The task is to find the biaxial strain in the (0001) plane at which WSiC2 (P3m1) has an in-plane stress of -2.087 GPa, to within 0.400 GPa. I use PET-OMat-S in UPET 0.3.1 for the runs. Calculations can be run at -1, -0.5, +0.5 and +1 %, but not at values in between or beyond these.

The first run, at +1 %, gives 3.717 GPa.
So far the result has been too high. More stretching needs more tensile stress, which is why I chose -0.5 % for the next run. The result was -1.949 GPa.
The search is complete after two runs, as the result falls within the tolerance.